## Biaxial strain in the (001) plane as a means of adjusting the volume per atom of CoNiSi4 (C2/m)

We searched for the biaxial strain in the (001) plane at which the volume per atom of CoNiSi4 (C2/m) equals 12.917 Å³ to within 0.010 Å³. All runs used SevenNet-l3i5 as implemented in SevenNet. No setting other than -1.5, -0.75, 0, +0.75 and +1.5 % is accessible to the calculations.

The starting point was 0 %, which gave 12.969 Å³. So far the result is too high. It is known that stretching a crystal usually gives it more volume. The search therefore moves to -1.5 %. There the value is 12.873 Å³. A straight line through the last two runs reaches the target at about -0.81 %. The nearest available setting is -0.75 %, which gave 12.918 Å³. This lies within the tolerance of the target value. No further runs are needed.

The table below lists all runs described above in the order in which they were performed.

```
strain (%)  volume per atom (Å³)
0                         12.969
-1.5                      12.873
-0.75                     12.918
```